**Which of the crystals that contain germanium has the Debye temperature we want?**

Which of these 13 crystals that contain germanium has a Debye temperature of 248.1 K, within 10.0 K? We calculate the Debye temperature for one candidate at a time, using r2SCAN in VASP 6.6.1.

Each candidate's mean nearest-neighbour distance is known from earlier calculations, as shown in this table:

| candidate | structure | mean nearest-neighbour distance (Å) |
|---|---|---|
| IrGe | Pnma | 2.482 |
| Si6Ge5C | P31m | 2.187 |
| Be2SiGeAs4 | I-4 | 2.292 |
| SiGe | Cm | 2.381 |
| GeSnTe2 | P4/mmm | 3.091 |
| HfTaGe2 | P4/mmm | 2.649 |
| Be2SiGeAs3P | P1 | 2.239 |
| HfPtGe | half-Heusler | 2.654 |
| SiGe2Sn | P-4m2 | 2.488 |
| ThOs2Ge2 | I4/mmm | 2.626 |
| Mg8Si3Ge | Pm-3m | 2.743 |
| Mg2SiGeAs4 | I-4 | 2.432 |
| GeTe | rock salt | 2.986 |

To choose well, we use what earlier results show for crystals that contain germanium, namely that a larger mean nearest-neighbour distance mostly comes with a lower Debye temperature.

We begin with IrGe, and the result is 299.1 K. The value is above the target. We move to a larger mean nearest-neighbour distance and pick ThOs2Ge2, with 2.626 Å, which gives 311.6 K. The value for ThOs2Ge2 went the wrong way, even though its mean nearest-neighbour distance suggested otherwise. So the mean nearest-neighbour distance is not all that counts, and we continue. Since the result is too high, the next candidate should have a larger mean nearest-neighbour distance. We take Mg8Si3Ge (2.743 Å) and get 556.9 K. Mg8Si3Ge moved us away from the target, which the rule of thumb did not predict. This shows that the mean nearest-neighbour distance is only part of the story. We continue the search. To bring the value down, we go to a crystal with a larger mean nearest-neighbour distance: GeSnTe2, at 3.091 Å. This gives 252.0 K. With 252.0 K for GeSnTe2, we have reached the target of 248.1 K, after four runs.